## Which of the crystals of the NiAs type reaches a chosen Young's modulus

This section searches 9 crystals of the NiAs type for a Young's modulus of 70.6 GPa, with a tolerance of 3.0 GPa. We compute the Young's modulus of one candidate after another with PBEsol in the unnamed code. Earlier calculations give the mean nearest-neighbour distance of each candidate, as the following table lists.

```
candidate  mean nearest-neighbour distance (Å)
PdSb                                     2.741
AlRu                                     2.549
NiSb                                     2.564
PtSb                                     2.751
PdPb                                     2.782
TiAl                                     2.832
LaI                                      3.268
GeSn                                     2.876
PtPb                                     2.784
```

The choice of the next candidate follows a trend seen in earlier results for crystals of the NiAs type: a larger mean nearest-neighbour distance mostly comes with a lower Young's modulus. For GeSn, our first candidate, the calculation yields 37.7 GPa. Too low a value calls for a smaller mean nearest-neighbour distance. With 2.782 Å, PdPb fits, and its calculation yields 70.9 GPa. With this crystal the search reaches its goal. It takes two runs in all.